Finding the biaxial strain in the (001) plane that gives BaSr2Sn3O9 (P4/mmm) the in-plane stress I want

To find the biaxial strain in the (001) plane at which BaSr2Sn3O9 (P4/mmm) has an in-plane stress of 2.81 GPa (within 0.50 GPa), I ran a series of PBEsol calculations with VASP. We can run the calculation at -1.6, -0.8, +0.8 and +1.6 % and at no other setting.

The search begins at -0.8 %, which gives -2.81 GPa. The value so far is too low, and since more stretching needs more tensile stress, the next setting to try is +1.6 %, which gives 4.93 GPa.

Following a linear estimate based on the last two runs, the target lies near +0.94 %. The nearest available choice, +0.8 %, gives 2.57 GPa. That is within the tolerance of the target, so the search stops here.